### Worked example: a target band gap among crystals of space group R-3c

Problem: 9 crystals of space group R-3c are candidates for a band gap of 6.247 eV, within 0.100 eV. We calculate them one by one with HSEsol in VASP. A separate method, PBEsol, was used to relax the structures first. The table below lists the mean atomic mass of each candidate, known in advance.

```
candidate  mean atomic mass (u)
Ba4ZrO6                    67.0
Sc2O3                      27.6
Ga2O3                      37.5
ScBO3                      20.8
LaInO3                     60.3
Al2O3                      20.4
Cr2O3                      30.4
InF3                       43.0
AlBO3                      17.2
```

For crystals of space group R-3c, earlier results show that those with a higher mean atomic mass mostly have a smaller band gap, so the choice follows mean atomic mass.

1. The search begins with AlBO3, giving 7.781 eV.
2. This is too high, so a crystal with a higher mean atomic mass comes next: Ga2O3, with a mean atomic mass of 37.5 u. It gives 4.444 eV.
3. Linear estimate from the last two results: a mean atomic mass of about 26.5 u. The closest remaining candidate is Sc2O3, at 27.6 u. It gives 5.997 eV.
4. The result is below the target, so we move to a lower mean atomic mass and take ScBO3, at 20.8 u. Result: 6.329 eV.

This crystal meets the tolerance and ends the search.